### Finding the biaxial strain in the (001) plane that gives VGaS4 (Cmcm) a chosen volume per atom

The question is at which biaxial strain in the (001) plane the volume per atom of VGaS4 (Cmcm) reaches 20.43 Å³. A tolerance of 0.05 Å³ is allowed. Calculations with PBEsol in VASP answer it. The search is limited to the settings -1.6, -0.8, 0, +0.8 and +1.6 %.

A run at -1.6 % comes first. It returns 19.72 Å³. The value so far is too low. We know that stretching a crystal usually gives it more volume. The next setting is therefore -0.8 %. It gives 19.96 Å³. A straight line through the last two runs reaches the target at about +0.77 %. The nearest available setting is +0.8 %. It gives 20.45 Å³. The result is close enough to 20.43 Å³. No further run is needed.